Adjusting biaxial strain in the (111) plane to reach a set strain normal to the plane for Mg3ZnTe4 (P-43m)

Runs with PBE in ABINIT are used to locate the biaxial strain in the (111) plane at which the strain normal to the plane of Mg3ZnTe4 (P-43m) equals -0.6 %, within 0.2 %. Only the following settings are open for runs: -2, -1, +1 and +2 %.

The first calculation, at +2 %, yields -1.4 %.
The value is too low. A crystal that is stretched in a plane usually gets thinner across it, so the search moves to -1 %, which gives 0.7 %.
From a linear estimate through the last two points, the target lies at about +0.9 %. The nearest setting available is +1 %, which gives -0.7 %.
The target was -0.6 %, and this result is within tolerance. Done.

For reference, the full sequence of runs is tabulated below.

| strain (%) | normal strain (%) |
|---|---|
| 2 | -1.4 |
| -1 | 0.7 |
| 1 | -0.7 |